This section determines, by PBEsol calculations in Quantum ESPRESSO 7.5, the share of S replaced by Se that brings the mean nearest-neighbour distance of K2S (antifluorite) to 3.207 Å within 0.006 Å. The set of permitted settings is restricted to 0, 25, 50, 75 and 100 %.

Starting at 25 %, the result is 3.186 Å.

Too low. With one point the direction is undetermined, so the next run is at 50 %: 3.205 Å. The deviation from 3.207 Å is within the tolerance. The search is complete after two runs.